### Shear strain between [100] and [010] needed for a chosen band gap in Y2ScInN4 (Pmmm)

Target: a band gap of 0.49 eV for Y2ScInN4 (Pmmm), within 0.02 eV. I vary the shear strain between [100] and [010] and calculate with PBE, using Quantum ESPRESSO. Runs are possible at 0, +2.25, +4.5 and +6.75 % only.

At 0 % the result is 0.65 eV.

Since the first run sat at an extreme setting and gave too high a value, only one direction is left to search. The next run used +2.25 %. It gave 0.61 eV.

Still short of the target. I move further, to +4.5 %: 0.54 eV.

A linear estimate gives about +6.1 %. I take +6.75 %, the nearest setting, and get 0.46 eV.

There is no setting to report. The target sits between the results for the adjacent settings +4.5 % and +6.75 %, and neither is close enough. Of the two, +6.75 % is closer (0.46 eV). On a straight line between them, 0.49 eV corresponds to about +5.9 %.